The aim here is to find the biaxial strain in the (11-20) plane at which YGaN2 (P3m1) has a volume per atom of 14.51 Å³, to within 0.01 Å³, using PBEsol in VASP 6.6.1. Runs can be carried out at -2.25, -1.5, -0.75 and 0 % but not in between or beyond these settings.

Our first run is at 0 % and gives 14.61 Å³. So far the value is too high. Since stretching a crystal usually gives it more volume, the next run moves to the side that this points to, with −1.5 %, and gives 14.42 Å³. A straight line through the last two runs reaches the target at about −0.79 %. The nearest available setting is −0.75 %, which gives 14.51 Å³. With the result inside the tolerance around the target of 14.51 Å³, the search is complete.